Which of 9 films with (10-10) faces has a surface energy of 1.44 J/m², within 0.09 J/m²? To answer this, I calculated the surface energy of one candidate after another with PBEsol in GPAW 26.7.0. From earlier calculations, I have the following values of mean nearest-neighbour distance for the candidates.

\begin{tabular}{lrrr}
\hline
candidate & crystal structure & film & mean nearest-neighbour distance (Å) \\
\hline
Fe2Si(10-10) & P-3m1 & 13.5 Å & 2.348 \\
WMoSi2(10-10) & P-3m1 & 10.7 Å & 2.467 \\
HfGaCo(10-10) & P-62m & 11.9 Å & 2.500 \\
Na3Bi(10-10) & P6\_3/mmc & 4.7 Å & 2.911 \\
Na3P(10-10) & P6\_3/mmc & 12.8 Å & 2.748 \\
AlGa(10-10) & R-3m & 10.0 Å & 2.775 \\
V2C(10-10) & CdI2 type & 12.4 Å & 1.992 \\
TiGaNi(10-10) & P-62m & 5.8 Å & 2.460 \\
KAgBr2(10-10) & P-3m1 & 14.7 Å & 2.901 \\
\hline
\end{tabular}

I picked the next candidate using a trend seen in earlier results for films with (10-10) faces, where those with a larger mean nearest-neighbour distance mostly have a lower surface energy. Starting with KAgBr2(10-10), I obtain 0.14 J/m². To raise the result, I turned to HfGaCo(10-10), which has a smaller mean nearest-neighbour distance of 2.500 Å. Its result is 2.43 J/m². Drawing a straight line through the two most recent results gives a mean nearest-neighbour distance of roughly 2.673 Å. I therefore calculated Na3P(10-10) (2.748 Å), the nearest candidate left, and obtained 0.81 J/m². I stopped the search at this point. The results and the search rule put the wanted mean nearest-neighbour distance between 2.500 Å and 2.748 Å, but no untried candidate lies in this interval. Of the crystals I computed, Na3P(10-10) came closest, at 0.81 J/m².